Which pressure brings the mean nearest-neighbour distance of CaO (rock salt) to 2.3700 Å within 0.0050 Å? r2SCAN runs in VASP decide it. Settings other than 0, 5, 10, 15 and 20 GPa cannot be run.

The first setting, 0 GPa, gives 2.4030 Å. Value too high. Because pressure usually brings the atoms closer together, the search moves to 5 GPa. Result: 2.3714 Å. That meets the target of 2.3700 Å within tolerance after two runs. Search complete.